## Target density: a search over crystals that contain gold

Which of 14 crystals that contain gold has a density of 10.1 g/cm³, within 0.4 g/cm³? The density is calculated one candidate at a time with LAK in VASP.

The table below gives the known mean atomic mass for each candidate.

\begin{tabular}{lrr}
\hline
candidate & structure & mean atomic mass (u) \\
\hline
AlAuTe2 & I-42d & 119.8 \\
HfAlAu & half-Heusler & 134.1 \\
TiAlAu & half-Heusler & 90.6 \\
TaAu & P4/nmm & 189.0 \\
Ti3Au & Pm-3n & 85.1 \\
AuPTeI & Pmc2\_1 & 120.6 \\
CuAuSn2 & P3m1 & 124.5 \\
InAu6Sn & P4/mmm & 176.9 \\
AlAuSe2 & P-3m1 & 95.5 \\
SrAu2Si2 & I4/mmm & 107.5 \\
AlAuTe2 & P-3m1 & 119.8 \\
HfAu2 & I4/mmm & 190.8 \\
VAu & P4/nmm & 124.0 \\
MnAuSb & I-4m2 & 124.6 \\
\hline
\end{tabular}

Earlier results for crystals that contain gold show that those with a higher mean atomic mass mostly have a higher density. This guides the choice. The search begins with TaAu. The calculated density is 17.1 g/cm³. To bring the value down, a crystal with a lower mean atomic mass is chosen. This is AuPTeI (120.6 u), which gives 6.4 g/cm³. Linear estimate: a mean atomic mass of about 144.3 u. Nearest candidate left: HfAlAu, with 134.1 u. Result: 10.7 g/cm³. From a straight line through the last two points, the target lies near a mean atomic mass of 132.2 u. We take MnAuSb, at 124.6 u, and get 8.9 g/cm³. The search ends without a match. Based on the results so far and the search rule, the wanted crystal should have a mean atomic mass between 124.6 u and 134.1 u. No untried candidate falls in that range. The closest result was for HfAlAu, at 10.7 g/cm³.